## Finding the thickness of a film with (11-20) faces that gives VMoN2 (P-6m2) a wanted surface energy

Question: at what thickness of a film with (11-20) faces is the surface energy of VMoN2 (P-6m2) equal to 3.066 J/m², within 0.006 J/m²? Method: r2SCAN+D3(BJ)-ATM calculations with the unnamed code. The choice is limited to 4.2, 5.6, 7 and 8.4 Å, the only settings at which runs can be made.

Start with 5.6 Å: the result is 3.081 J/m².

This is above the target, but one point does not give a direction. A second run at 4.2 Å gives 3.186 J/m².

That step went the wrong way, so we try 8.4 Å, on the other side. It gives 3.028 J/m².

The runs at 5.6 Å and 8.4 Å lie on either side of the target, so we go to 7 Å between them and get 3.067 J/m².

This meets the target within the tolerance, and the search ends.

The table below lists all runs described above, in the order in which they were made.

| thickness (Å) | surface energy (J/m²) |
|---|---|
| 5.6 | 3.081 |
| 4.2 | 3.186 |
| 8.4 | 3.028 |
| 7 | 3.067 |